Which strain along [0001] under uniaxial stress gives Zr4HfCN4 (R-3m) a mean nearest-neighbour distance of 2.279 Å, within 0.001 Å? Runs with PET-OMAD-S in UPET settle it. The search is limited to 0, +1.5, +3 and +4.5 %, as runs at other settings are not possible.

Starting at 0 % gives 2.267 Å.

So far the result is too low. Because stretching a crystal usually moves its atoms apart, the search moves to +1.5 %, which gives 2.271 Å.

A linear estimate from the last two runs puts the target near +4.5 %. The closest setting, +4.5 %, gives 2.279 Å.

This is within the tolerance of the target, so the search ends.